Problem: at which pressure does the density of BeTe (NiAs type) reach 6.133 g/cm³, to within 0.080 g/cm³? We answer this with HSE06 calculations in VASP. Keep in mind that calculations are available only at 0, 5, 10 and 20 GPa, so the answer has to be one of these settings.

The first run, at 0 GPa, gives 5.972 g/cm³. So far the result is too low. Recall that pressure raises the density. Following that, we try 5 GPa next and obtain 6.349 g/cm³. There is no setting that works. The target of 6.133 g/cm³ falls between the results of the neighbouring settings 0 GPa and 5 GPa, and neither result is close enough. We take 0 GPa, the closer of the two, which gives 5.972 g/cm³. Connecting the two results with a straight line, the target is reached at about 2.1 GPa.